At which strain along [010] under uniaxial stress does Al2GaInSb3As (Pm) reach a density of 4.945 g/cm³, to within 0.004 g/cm³? This is settled by PBEsol calculations run in VASP 6.6.1. Only -2, -1, 0, +1 and +2 % are available as settings for the runs.

First run at 0 %: 4.923 g/cm³. Current result is too low, and stretching a crystal usually lowers its density. That points to -2 %, which comes out at 4.965 g/cm³.

The target should fall at about -1.0 %, going by a straight line through the last two runs. -1 % is the nearest available choice and gives 4.946 g/cm³. This meets the tolerance. Search finished.